My goal was a volume per atom of 21.607 Å³ for Al2InAuP4 (Pmm2), within 0.009 Å³, by adjusting the strain along [010] under uniaxial stress. I did the calculations in VASP at the PBEsol level. Any run I do has to be at one of -2.4, -1.6, -0.8 and 0 %, as no other settings are possible.

Starting at -0.8 %, I got a value of 21.546 Å³. The value so far was too low. Since stretching a crystal usually gives it more volume, I knew which side to go to, and the next run at 0 % gave 21.604 Å³. This meets the target of 21.607 Å³ within the tolerance, and I ended the search after two runs.